The aim of this part of the work was to locate the share of O replaced by Se for which the lattice parameter a of Na2O (antifluorite) equals 6.48 Å within a tolerance of 0.06 Å. The calculations were carried out with PBEsol in Quantum ESPRESSO 7.5. Since runs are possible only at 0, 25, 75 and 100 %, the answer is restricted to these values.

An initial calculation at 0 % yields 5.54 Å.

The opening run used an extreme setting and fell short of the target. This left settings on only one side to test, so 75 % was tried next and yielded 6.49 Å. The result is thus within the tolerance, and the search concluded after two runs in total.